Using RPBE in SIESTA, we calculate the Young's modulus of 12 crystals of two elements one by one until one reaches 149 GPa within 8 GPa. From earlier calculations, the mean nearest-neighbour distance of each candidate is known:

| candidate | structure | mean nearest-neighbour distance (Å) |
|---|---|---|
| MgPb3 | P-6m2 | 3.38 |
| TiC | zinc blende | 2.06 |
| SiO2 | P4_12_12 | 1.64 |
| AlSb | zinc blende | 2.72 |
| HfN | WC type | 2.32 |
| HgTe | wurtzite | 2.88 |
| ZrO2 | P4_2/mnm | 2.13 |
| MgCd3 | P-6m2 | 3.11 |
| In2O3 | R-3c | 2.19 |
| ScCd | CsCl type | 3.10 |
| AlSb | wurtzite | 2.72 |
| SiO2 | P3_221 | 1.64 |

The search draws on earlier results for crystals of two elements, in which the Young's modulus is mostly lower where the mean nearest-neighbour distance is larger.

1. Our first calculation, on AlSb (wurtzite), returns 74 GPa.
2. Too low. The next candidate, In2O3, has a smaller mean nearest-neighbour distance (2.19 Å) and yields 145 GPa.

It is the crystal the search is after, so no further candidate is checked.